At what thickness of a film with (001) faces does the electron affinity of MgO (rock salt) come to 1.24 eV, within 0.01 eV? This is settled by calculations with VASP using r2SCAN. Before these calculations, all structures were relaxed using PBE. It should be kept in mind that the available settings are limited to 4.2, 8.5, 12.7 and 17 Å.

Starting at 17 Å, one obtains 1.22 eV. A value that is too low at the very end of the range leaves only the settings on one side to be tried, and the search accordingly moved to 12.7 Å, where the result was 1.24 eV. This lies within the tolerance, and the search ended there.